For TaNb3Bi2As2 (Pmm2), we look for the strain along [001] under uniaxial stress at which the density equals 10.839 g/cm³ within a tolerance of 0.010 g/cm³. The answer is found by running LDA calculations in VASP 6.6.1 at several settings. Runs can be carried out at 0, +1.5, +3 and +4.5 % and at no other settings.

At +1.5 %, the starting point, the calculation yields 10.803 g/cm³.

The value so far was too low, and since stretching a crystal usually lowers its density, the search moved to 0 %, which gave 10.866 g/cm³.

Between the neighbouring settings 0 % and +1.5 % the result passes the target of 10.839 g/cm³, but neither of them lands within the tolerance, and no setting satisfies the search. The nearest result belongs to 0 %, with 10.866 g/cm³. Interpolating linearly between the two gives an estimate of about +0.6 %.